The question is which biaxial strain in the (001) plane brings the density of AlCu9PtIr (Imm2) to 11.731 g/cm³ within 0.020 g/cm³. I calculate this with LDA in VASP. The available settings are -4.5, -3, -1.5 and 0 %, and I have no runs between them.

At -4.5 %, the first result is 11.861 g/cm³.

So far the result is too high, and stretching a crystal usually lowers its density. I therefore tried -1.5 % next and got 11.613 g/cm³.

A straight line through the last two runs reaches the target at about -2.9 %. The nearest available setting is -3 %, which gives 11.720 g/cm³.

That is close enough to the target of 11.731 g/cm³, and the search ends here.